Screening of crystals of three elements for a set minimum direct gap

The aim is to find, among 15 crystals of three elements, one with a minimum direct gap of 2.37 eV, within 0.10 eV. Candidates are calculated one at a time with r2SCAN+rVV10 in VASP 6.6.1. PBE was used beforehand to relax the crystal structures. Known values of mean atomic mass for all candidates are as follows.

```
candidate          mean atomic mass (u)
GeSn3O8 (I-42m)                    46.4
AlGaO3 (C2/m)                      28.9
YAlO3 (Cc)                         32.8
InAlSb2 (R3m)                      96.3
LaBO3 (P2_1/m)                     39.5
TaNbO5 (P2/m)                      50.6
In2AsP (R3m)                       83.9
HfSiO4 (Cmmm)                      45.1
Mg2Ti3O8 (P6_3mc)                  24.6
Cd2SnO4 (Pbam)                     58.2
GeSnO4 (Cmmm)                      42.6
GeSn5N8 (Pm)                       55.6
YAl4N5 (I4/m)                      26.7
MgZnO2 (P3m1)                      30.4
SiCO4 (P4/nbm)                     17.3
```

Earlier results for crystals of three elements show that those with a higher mean atomic mass mostly have a smaller minimum direct gap, and this guides the choice. For the first candidate, YAlO3, the result is 4.08 eV. Since the result is too high, Cd2SnO4 is chosen for its higher mean atomic mass (58.2 u). It gives 0.90 eV. A straight line through the last two results puts the target at a mean atomic mass of about 46.5 u. Of those left, GeSn3O8 comes nearest (46.4 u), and it gives 1.34 eV. LaBO3 follows, as its mean atomic mass of 39.5 u is lower and the last result was too low. The result is 4.94 eV. Drawing a straight line through the last two results points to a mean atomic mass of about 44.4 u. HfSiO4, with 45.1 u, is nearest among those left and gives 2.39 eV. This matches the target of 2.37 eV within the tolerance, and after five runs the crystal sought has been found.